# Selecting among crystals that contain cadmium by density

The runs below search 15 crystals that contain cadmium for one with a density of 5.67 g/cm³, within 0.10 g/cm³. Candidates are taken in turn, and each is calculated with PBE in VASP. The table below gives the mean atomic mass of each candidate, which was already known before the search began.

| candidate | structure | mean atomic mass (u) |
|---|---|---|
| Be3Cd2S | P4/mmm | 47.3 |
| Mg3CdTe4 | P-43m | 87.0 |
| Be2Cd2S | P4mm | 55.0 |
| ZnCd4S | P4/mmm | 91.2 |
| Cd3I2 | P-6m2 | 118.2 |
| MgCd3Se4 | P-4m2 | 84.7 |
| MgCd2Se | P4/nmm | 82.0 |
| Be2CdS | P6/mmm | 40.6 |
| MgCd5Se6 | P4/mmm | 88.3 |
| CdHg2Se3 | P6_3mc | 125.1 |
| MgCdSe2 | P-3m1 | 73.7 |
| NdCdC | Cmcm | 89.6 |
| CdGeTe4Br2 | I-42m | 106.9 |
| MgCdTeS | P3m1 | 74.1 |
| Na2CdS2 | P-3m1 | 44.5 |

Since earlier results for crystals that contain cadmium show that those with a higher mean atomic mass mostly also have a higher density, the mean atomic mass served as a guide in choosing the next candidate.

Calculating Mg3CdTe4 first yields a density of 4.14 g/cm³. That result is too low, so the next candidate is a crystal with a higher mean atomic mass: CdGeTe4Br2, whose mean atomic mass is 106.9 u. It gives 5.67 g/cm³. With this the search ended, since this crystal meets the target of 5.67 g/cm³, after two runs in total.